**Determination of the biaxial strain in the (010) plane that yields a target mean nearest-neighbour distance in VMnO4 (P2_1/c)**

Calculations with PBE in Quantum ESPRESSO are used to find the biaxial strain in the (010) plane at which the mean nearest-neighbour distance of VMnO4 (P2_1/c) is 1.8980 Å, within 0.0009 Å. Runs can be performed at 0, +0.8, +1.6 and +2.4 % and at no other settings.

The first run, at 0 %, gives 1.8925 Å. The current value is too low. It is known that stretching a crystal usually moves its atoms apart. The search therefore moves to +0.8 %, which yields 1.8983 Å.

Since this is within the tolerance, the search terminates here, having required two runs. Interpolation between the runs places the setting for exactly 1.8980 Å at about +0.759 %.